Selecting one of the crystals of space group R3m by maximum zone-centre phonon frequency without LO shift

Among 11 crystals of space group R3m, one is sought whose maximum zone-centre phonon frequency without LO shift equals 294 cm⁻¹ to within 7 cm⁻¹. Calculations with PBE+D3(BJ) in VASP are made for a single candidate at a time. Earlier calculations give the following values of volume per atom for the candidates.

| candidate | volume per atom (Å³) |
|---|---|
| GaInSe2 | 26.8 |
| LuAgNF | 14.9 |
| ZrSeS | 22.9 |
| GaInS2 | 23.6 |
| GaS | 21.4 |
| GaInTe2 | 32.5 |
| SnPbBiP | 37.3 |
| Cd2PI | 31.1 |
| HgPbTe2 | 37.6 |
| InSbTeSe2 | 27.4 |
| InS | 26.2 |

Earlier results for crystals of space group R3m show that those with a larger volume per atom mostly have a lower maximum zone-centre phonon frequency without LO shift, and this guides the choice of candidates.

1. A first calculation, for InSbTeSe2, returns 189 cm⁻¹.
2. This is too low, so a crystal with a smaller volume per atom comes next: GaS, whose volume per atom is 21.4 Å³. It gives 359 cm⁻¹.
3. Linear estimate from the last two results: volume per atom about 23.7 Å³. Closest remaining candidate: GaInS2, at 23.6 Å³. Result: 323 cm⁻¹.
4. A straight line through the two most recent results gives an estimated volume per atom of 25.4 Å³ for the target. InS, whose volume per atom of 26.2 Å³ is the nearest available, gives 289 cm⁻¹.

This is the crystal that was sought, and the search ends here.